Finding the biaxial strain in the (001) plane that gives Al2Os (I4/mmm) the wanted density

Using PBE in Quantum ESPRESSO 7.5, we look for the biaxial strain in the (001) plane at which Al2Os (I4/mmm) has a density of 9.498 g/cm³, give or take 0.020 g/cm³. The workflow supports runs at -1.6, -0.8, 0, +0.8 and +1.6 % and at no other settings.

The starting point is 0 %, with a result of 9.599 g/cm³. So far the result is too high. We know that stretching a crystal usually lowers its density, and that points the search toward +1.6 %. The run with +1.6 % gave 9.394 g/cm³. The linear estimate from the last two runs is about +0.79 %. The nearest setting we can use is +0.8 %, and it gives 9.497 g/cm³. That is within the tolerance, so the search stops here.

To keep things easy to follow, all runs are collected below in the order they were done.

| strain (%) | density (g/cm³) |
|---|---|
| 0 | 9.599 |
| 1.6 | 9.394 |
| 0.8 | 9.497 |